Matching a set minimum direct gap among crystals that contain arsenic

The task is to find, among 11 crystals that contain arsenic, one whose minimum direct gap is 0.343 eV within 0.070 eV. Calculations use PBE in VASP 6.6.1, one crystal at a time.

Candidates and their volume per atom, known from earlier calculations:

| candidate | volume per atom (Å³) |
|---|---|
| AlGa3In4As2P6 (Pm) | 24.3 |
| Al4SbAs3 (Cm) | 25.1 |
| Al4As3P (R3m) | 22.8 |
| Ga3AsP2 (Imm2) | 21.7 |
| Al2GaSb2As (Pm) | 27.9 |
| AlGaInAs3 (Imm2) | 25.5 |
| Al5As3P2 (R3m) | 22.4 |
| AlB4SbAs4 (Cm) | 16.6 |
| Au2AsPO8 (C2) | 15.9 |
| BaCaYAsO6 (F-43m) | 13.6 |
| Al2AsP (P-4m2) | 22.1 |

Earlier results show a pattern for crystals that contain arsenic. Those with a larger volume per atom mostly have a smaller minimum direct gap, which guides the next pick. First: Al4SbAs3, with a minimum direct gap of 0.957 eV. Too high. Next comes Al2GaSb2As, with a larger volume per atom of 27.9 Å³, giving 0.389 eV. That matches the target of 0.343 eV, so this is the crystal sought. The search ends after two runs.